Our question: at what biaxial strain in the (0001) plane does the in-plane stress of PrTiO3 (R-3c) reach -3.041 GPa, within 0.600 GPa? We answer it with PBE calculations in VASP 6.6.1. We can only run the calculation at a fixed set of settings. These are -2, -1, +1 and +2 %.

We start at +1 %. The result is 3.084 GPa.

We are too high at the moment. Recall that more stretching needs more tensile stress. This points us to -2 %, which gives -6.419 GPa.

From a straight line through the last two results, we expect the target near -0.9 %. The nearest setting on offer is -1 %. There we get -3.165 GPa.

That is within the tolerance, so the search ends.